The question addressed is which pressure brings the volume per atom of H4CN2O (P2_12_12) to 7.58 Å³, within 0.05 Å³. Answers are obtained from PET-MAD-S 1.6+D3(BJ) calculations carried out in UPET. Calculations are available only at the following settings: 0, 0.5, 1 and 2 GPa.

A first calculation is made at 0 GPa and returns 8.24 Å³.

The result up to this point is too high. Given that pressure lowers the volume per atom, the setting 0.5 GPa is examined next. It gives 7.79 Å³.

The direction of the last step was correct, but its size was insufficient. At 1 GPa, further along, the result is 7.56 Å³.

The target of 7.58 Å³ is thereby met within the tolerance, and the search stops here.

The complete set of runs, arranged in the order in which they were made, is given in the table below.

```
pressure (GPa)  volume per atom (Å³)
0                               8.24
0.5                             7.79
1                               7.56
```